Of 14 crystals that contain aluminium, I want the one whose band gap is 3.563 eV, within 0.200 eV. Calculations with PBEsol in CP2K are done for one candidate at a time. Below, the candidates are listed with their formation energy, taken from earlier calculations.

| candidate | structure | formation energy (eV/atom) |
|---|---|---|
| Al5Rh | I4/mcm | −0.43 |
| YAlO3 | I4/mcm | −3.40 |
| Al3Ir | R-3m | −0.31 |
| Al3Ga2P5 | R3m | −0.52 |
| AlAgS2 | P3m1 | −0.74 |
| Al2BSbAs2 | Cm | 0.02 |
| AlSb | wurtzite | −0.11 |
| TaNbAl2O8 | Cm | −2.96 |
| AlWO4 | C2/m | −2.60 |
| Li3Al2GaO6 | C2/m | −2.54 |
| TaAlB4 | Pmmm | −0.36 |
| ScZnAlO4 | R3m | −2.56 |
| Al3GaO6 | R-3 | −2.70 |
| Al3NiAg2 | P4/mmm | −0.25 |

For crystals that contain aluminium, earlier results suggest that a higher formation energy mostly goes with a smaller band gap, and the choice of candidates follows this.

The calculation for Al3NiAg2, the first candidate, gives 0.000 eV. The result is below the target. I turn to a crystal with a lower formation energy, TaNbAl2O8 (−2.96 eV/atom), which gives 3.600 eV. The search is complete after two runs, since this crystal is the one that was looked for.